My question here is simple: what share of W replaced by Mo brings the lattice parameter a of ReW3 (Pm-3n) to 4.9937 Å, give or take 0.0020 Å? To find out, I ran PBEsol calculations in Quantum ESPRESSO. I could only run the calculations at 0, 33.3, 83.3 and 100 %, so the answer has to come from those settings.

My first run, at 100 %, gives 4.9604 Å. Because I had started at an extreme setting and fallen short, there was only one direction left to go. I moved to 83.3 % and obtained 4.9659 Å. That step went the right way but not far enough, so I went further, to 33.3 %. It gives 4.9820 Å. Right direction, not far enough. The next run, at 0 %, gives 4.9924 Å. This falls within the tolerance, and I stopped there.